# Which share of Bi replaced by Sb gives Bi2Se2S (R-3m) the wanted lattice parameter b

This entry looks for the share of Bi replaced by Sb at which Bi2Se2S (R-3m) has a lattice parameter b of 4.173 Å, within 0.005 Å. The runs use rVV10 in the unnamed plane-wave code. The settings that can be computed are 0, 25, 50, 75 and 100 %.

First run: 4.150 Å at 25 %.

The value lies below the target. A second point is needed. At 75 %, the result is 4.098 Å.

The last two points, joined by a straight line, meet the target at about 3 %. The closest setting on offer is 0 %. There the value is 4.176 Å.

This lies close enough to the target of 4.173 Å. The search stops after three runs.

Runs, in the order performed:

```
share replaced (%)	b (Å)
25	4.150
75	4.098
0	4.176
```